# Searching crystals that contain ruthenium for a chosen maximum zone-centre phonon frequency without LO shift

Which of 9 crystals that contain ruthenium has a maximum zone-centre phonon frequency without LO shift of 273.8 cm⁻¹, within 30.0 cm⁻¹? We answer this by calculating the maximum zone-centre phonon frequency without LO shift with HSEsol in the unnamed code, one candidate after the other.

Earlier calculations have already provided the mean nearest-neighbour distance of these candidates. They are listed here.

```json
[
  {"candidate": "RuMo2", "structure": "I4/mmm", "mean nearest-neighbour distance (Å)": 2.635},
  {"candidate": "Sr2ScRuO6", "structure": "Fm-3m", "mean nearest-neighbour distance (Å)": 2.100},
  {"candidate": "Ta2Ru", "structure": "I4/mmm", "mean nearest-neighbour distance (Å)": 2.735},
  {"candidate": "AlRu", "structure": "CsCl type", "mean nearest-neighbour distance (Å)": 2.559},
  {"candidate": "Ba2ScRuO6", "structure": "Fm-3m", "mean nearest-neighbour distance (Å)": 2.132},
  {"candidate": "RuMo", "structure": "Pmma", "mean nearest-neighbour distance (Å)": 2.636},
  {"candidate": "Ca2ScRuO6", "structure": "Fm-3m", "mean nearest-neighbour distance (Å)": 2.079},
  {"candidate": "PtRu3", "structure": "Cu3Au type", "mean nearest-neighbour distance (Å)": 2.665},
  {"candidate": "Nb2Ru", "structure": "I4/mmm", "mean nearest-neighbour distance (Å)": 2.732}
]
```

Among crystals that contain ruthenium, a larger mean nearest-neighbour distance has mostly gone with a lower maximum zone-centre phonon frequency without LO shift in earlier results, and the search uses this to choose the next candidate.

First up is Ta2Ru, with a result of 217.4 cm⁻¹. The target lies above this result, so the search continues with PtRu3, which has a smaller mean nearest-neighbour distance of 2.665 Å. It yields 199.5 cm⁻¹. With PtRu3, the value moved away from the target instead of toward it. The mean nearest-neighbour distance alone does not decide the outcome, and we continue. Since the value is too low, we pick AlRu, whose mean nearest-neighbour distance is smaller at 2.559 Å. The calculation gives 325.7 cm⁻¹. The linear estimate from the last two results is a mean nearest-neighbour distance of about 2.603 Å. We take RuMo2, the nearest candidate left with 2.635 Å, and obtain 299.3 cm⁻¹. This is the crystal the search was looking for.